## Finding the pressure that gives Co4PdPt3 (Pmmm) a chosen lattice parameter a

Task: find the pressure that brings the lattice parameter a of Co4PdPt3 (Pmmm) to 2.641 Å. The result may deviate by 0.002 Å. We compute with EAM in LAMMPS 22 Jul 2025. We can run the calculation at 0, 4, 8, 12 and 16 GPa, and at no other setting.

The search begins at 0 GPa. This gives 2.664 Å. The value so far is too high. We know that pressure usually shortens the lattice parameters. The next setting is therefore 8 GPa. It gives 2.641 Å. The target of 2.641 Å is met within the tolerance. The search stops here.